**Searching among crystals that contain nickel for a target density**

Using PBEsol in VASP, we compute the density of 10 crystals that contain nickel one by one until a candidate reaches 4.80 g/cm³ within 0.20 g/cm³. The following table gives the known mean atomic mass of each candidate.

| candidate | structure | mean atomic mass (u) |
|---|---|---|
| In6NiCu2Ag3Au3 | R3 | 119 |
| Rb2NiO2 | I4/mmm | 52 |
| Ni2IrSi6 | Immm | 53 |
| MnNiPdPt | P2/m | 104 |
| ScAl2Ni3 | P-3m1 | 46 |
| NaNiSe2 | C2/c | 60 |
| TiNi2PdSi8 | Cmmm | 41 |
| LiNi8 | I4/mmm | 53 |
| MnFeCo2Ni4 | Pmm2 | 58 |
| Ni2RhMo | P3m1 | 79 |

Earlier results for crystals that contain nickel show that those with a higher mean atomic mass mostly have a higher density, and this guides the choice of candidates.

ScAl2Ni3 comes first, with a calculated density of 5.92 g/cm³.

The value exceeds the target. We therefore choose TiNi2PdSi8, whose mean atomic mass is lower at 41 u, and obtain 4.73 g/cm³.

With this result inside the tolerance, the search identifies this crystal and concludes after two runs.